Using Quantum ESPRESSO at the PBEsol level, I search for the pressure that brings the density of Ge2SiN4 (Cc) to 5.167 g/cm³, with a tolerance of 0.020 g/cm³. Only the settings 0, 4, 8 and 16 GPa could be computed, so the answer has to be chosen from among them.

I begin at 0 GPa, where I find 5.075 g/cm³. At this point my result was too low. It is known that pressure raises the density, so the next setting I chose was 8 GPa, and it yielded 5.256 g/cm³. Drawing a straight line through the two most recent results, I place the target at about 4.1 GPa. The calculation at 4 GPa, the closest setting available, yields 5.167 g/cm³. This is close enough to 5.167 g/cm³ to meet the tolerance, and I stopped there.